**Locating a chosen density of states near the Fermi level among crystals that contain iridium**

Calculations with MS2, carried out in VASP for one candidate after another, are used to find which of 15 crystals that contain iridium has a density of states near the Fermi level of 0.63 states/eV per atom within 0.03 states/eV per atom. Geometries were taken from an earlier relaxation with r2SCAN. Already available for all candidates is the mean atomic mass, listed in the following table.

\begin{tabular}{lrr}
\hline
candidate & structure & mean atomic mass (u) \\
\hline
TaCoIrRu & Pmmm & 133 \\
Ir2W & Cmcm & 189 \\
IrS2 & rutile & 85 \\
Ni2IrSi6 & I4/mmm & 53 \\
TaIr2Mo5 & P-4m2 & 131 \\
NbIr2Mo5 & P-4m2 & 120 \\
IrO2 & rutile & 75 \\
NiIrSiGe & Pmc2\_1 & 88 \\
IrMoGe2 & P2\_1 & 108 \\
BaIr2B2 & I4/mmm & 109 \\
PdIrGe & P4/nmm & 124 \\
Rh2Ir & Immm & 133 \\
Ir2B3 & C2/m & 83 \\
IrSi & Pnma & 110 \\
IrSe2 & rutile & 117 \\
\hline
\end{tabular}

Within crystals that contain iridium, earlier results show the density of states near the Fermi level mostly rising as the mean atomic mass does, so that a higher mean atomic mass points to a higher density of states near the Fermi level. This guides the selection.

The first candidate is NiIrSiGe, whose density of states near the Fermi level comes out at 0.32 states/eV per atom. The result lies below the target. The next candidate therefore has a higher mean atomic mass, namely IrSe2 at 117 u, and gives 1.14 states/eV per atom. A straight line through the last two results puts the target at a mean atomic mass of about 99 u. Of the crystals left, IrMoGe2 comes nearest, at 108 u, and gives 0.62 states/eV per atom. This crystal is the one sought, and the search ends after three runs.